This entry determines, by PBEsol calculations in the unnamed plane-wave code, the biaxial strain in the (001) plane at which SiGeO4 (I4_1md) attains an in-plane stress of -14.7 GPa within 1.0 GPa. For this question I am restricted to runs at -3, -1.5, +1.5 and +3 %.

A first calculation at +1.5 % yields 5.7 GPa. So far the result is too high. It is known that more stretching needs more tensile stress. This points me to -3 %, and that run gives -15.2 GPa. This result lies close enough to -14.7 GPa, and the search ends after two runs.